Which of 14 crystals that contain silver has a bulk modulus of 94 GPa, within 3 GPa? You calculate the bulk modulus for one candidate at a time with PET-MAD-S 1.6 in UPET. The table below lists the formation energy of each candidate, taken from earlier calculations.

| candidate | formation energy (eV/atom) |
|---|---|
| Ag2BrF (R-3m) | −0.8483 |
| BaIn2AgIr (I4mm) | −0.3426 |
| CuAgSn (R-3m) | 0.1088 |
| Ca4Li2CdAg (R-3m) | −0.1935 |
| NaSc2AgTe3Se (P4/mmm) | −1.0978 |
| Li2Ag (P6/mmm) | −0.1365 |
| NaAgF2 (R-3m) | −2.0652 |
| Al3Cu3Ag (R3m) | 0.0385 |
| TiGaAgRu (I-4m2) | −0.2433 |
| Cu2AgSn (Pm) | 0.0847 |
| In2Ag9Au (Cmmm) | −0.0340 |
| Ag3Pt (Pmmm) | −0.0045 |
| Ag3Au (Cu3Au type) | −0.0451 |
| ScAgS2 (P-42_1m) | −1.4274 |

For crystals that contain silver, previous calculations show that formation energy and bulk modulus mostly rise together. A higher formation energy thus points to a higher bulk modulus, and we choose accordingly.

1. For Ag2BrF, the first candidate, you obtain 52 GPa.
2. To raise the value, you take Ag3Au, with a higher formation energy (−0.0451 eV/atom), and obtain 95 GPa.

That matches the target of 94 GPa, and the search ends after two runs.